Finding the pressure that gives NbSnPbC (P3m1) its target mean nearest-neighbour distance

We look for the pressure that gives NbSnPbC (P3m1) a mean nearest-neighbour distance of 2.3192 Å, to within 0.0010 Å, using PBE in GPAW 26.7.0. The only settings we can calculate are 0, 1, 2 and 3 GPa.

The run at 0 GPa gives 2.3262 Å.

We know that pressure usually brings the atoms closer together. With the value too high, the next setting is 1 GPa, and it returns 2.3194 Å.

The value is close enough to 2.3192 Å, so the search closes after two runs.